For Zn4SiGeSn2O12 (R3), the aim was to find the pressure at which the band gap came to 1.70 eV, to within 0.04 eV. This was done by calculations with PBE, using CP2K 2026.2. Calculations could be performed at 0, 2.5, 5 and 10 GPa, and at these settings alone.

A first run was made at 10 GPa. It gave 1.82 eV.

The first run used the extreme setting at one end of the available range, and its value was already too high. Only settings on one side of it could therefore bring the value down, and the next run used 5 GPa, which gave 1.61 eV. The search ended without success. Between the neighbouring settings 5 GPa and 10 GPa the result crossed the target of 1.70 eV, but both values lay outside the tolerance. The nearer of the two was 5 GPa, at 1.61 eV, and a straight line between them gave about 7.1 GPa for the target.